## Screening crystals of four elements for a target effective hole mass

The question is which of 15 crystals of four elements reaches an effective hole mass of 0.51 mₑ, within 0.06 mₑ. We answer it by calculating one candidate after the other with PBE in GPAW 26.7.0. Before these calculations, the structures were relaxed with a different method, r2SCAN. Below is the band gap of each candidate, taken from earlier calculations.

| candidate | structure | band gap (eV) |
|---|---|---|
| SiGeSnN4 | P2_1/m | 1.78 |
| Ba2YInSe5 | Cmc2_1 | 1.21 |
| LuYSi2O7 | C2 | 4.86 |
| TaPb2BiO6 | C2/m | 1.69 |
| Ba2TiPbO6 | P4/mmm | 0.84 |
| AlGaSbP | I-4m2 | 0.40 |
| MgZnGe2O4 | Cm | 1.17 |
| Ca2TiSnO6 | P4/mmm | 1.92 |
| AlCdS2Cl | P2/m | 1.26 |
| SrZrAl2O6 | P4/mmm | 1.76 |
| MgCd2HgS4 | P3m1 | 0.80 |
| Cd4TeSe2S | Cm | 0.36 |
| Mg3ZnCd2Te6 | P31m | 1.34 |
| Zn2Cd9HgS12 | Cm | 1.07 |
| Ba3SrHf2O8 | Amm2 | 3.64 |

Earlier results for crystals of four elements show that those with a larger band gap mostly have a larger effective hole mass. We use this to guide the choice. We begin with LuYSi2O7, for which the calculation gives 2.52 mₑ. This is too high, so we turn to a crystal with a smaller band gap: Mg3ZnCd2Te6, whose band gap is 1.34 eV. It gives 0.29 mₑ. The last two results, joined by a straight line, reach the target at a band gap of roughly 1.69 eV. TaPb2BiO6, with 1.69 eV, is the nearest candidate left, and its result is 0.48 mₑ. This crystal meets the requirement, which completes the search.